We want the mean nearest-neighbour distance of HfS2 (single layer) to equal 2.5336 Å, within 0.0060 Å. The setting we vary is the share of S replaced by Se. Each run is a PET-OMAD-S calculation in UPET 0.3.1. Keep in mind that only a few settings are available. They are 0, 25, 50, 75 and 100 %.

Our starting point is 75 %. There the calculation gives 2.5905 Å. The target is lower than this. With only one run, the direction is unknown. So we also calculate at 100 %, which yields 2.6582 Å. Let us use a straight line through the last two results. It suggests about 54 %. The closest setting we can run is 50 %. The result there is 2.5700 Å. A straight line through the two latest points crosses the target at roughly 29 %. So we go to 25 %, the nearest setting. This gives 2.5471 Å. The last two runs define a straight line. That line hits the target near 10 %. We run at 0 %, the nearest setting, and obtain 2.5308 Å. That is what we wanted. The target of 2.5336 Å is reached within the tolerance, and the search ends after five runs.